## Al2GaInO6 (R3): search over strain along [0001] under uniaxial stress for a target transverse strain

Goal: a transverse strain of 0.35 % for Al2GaInO6 (R3), within 0.03 %, by tuning the strain along [0001] under uniaxial stress. Calculations: PBE in VASP 6.6.1. My runs have to be done at one of -1.6, -0.8, +0.8 and +1.6 %.

The first run, at +1.6 %, gives -0.31 %.

So far the result is too low. I know that a crystal that is stretched in one direction usually shrinks across it, so the next setting to try was +0.8 %. It gave -0.16 %.

Drawing a straight line through the last two points puts the target near -1.92 %. At -1.6 %, the nearest available, the result is 0.33 %.

This is within tolerance, so the search ends after three runs.